Which of 13 crystals that contain zinc has a band gap of 1.085 eV, within 0.100 eV? Candidates are calculated one after another with WC in FLEUR. Relaxation of the crystal structures had been carried out with PBE in advance. The candidates are listed with their known mean atomic mass.

| candidate | structure | mean atomic mass (u) |
|---|---|---|
| ZnGeTe2 | R-3m | 98.3 |
| MgZn2O3 | P3m1 | 33.8 |
| KNaZn2F6 | Fm-3m | 30.7 |
| ZnCd2S3 | I-4m2 | 64.4 |
| Zn6SnPbO2 | Fm-3m | 75.0 |
| ZnIr2Si2 | P-3m1 | 101.2 |
| ZnSnN2 | P3m1 | 53.0 |
| ZnCd3Te4 | P-43m | 114.1 |
| ZnTe | P6_422 | 96.5 |
| Zn4CdS5 | R3m | 53.4 |
| MgZn2Se3 | P3m1 | 65.3 |
| MgZnF4 | Cmmm | 27.6 |
| Zn2AlNi3 | P4/mmm | 55.6 |

The choice is guided by a trend seen in earlier results for crystals that contain zinc: as the mean atomic mass rises, the band gap mostly falls.

The first candidate is Zn2AlNi3, with a band gap of 0.000 eV. The result is too low. MgZn2O3, whose mean atomic mass is lower at 33.8 u, follows and gives 1.142 eV. This matches 1.085 eV within the tolerance, so the search is concluded with this crystal.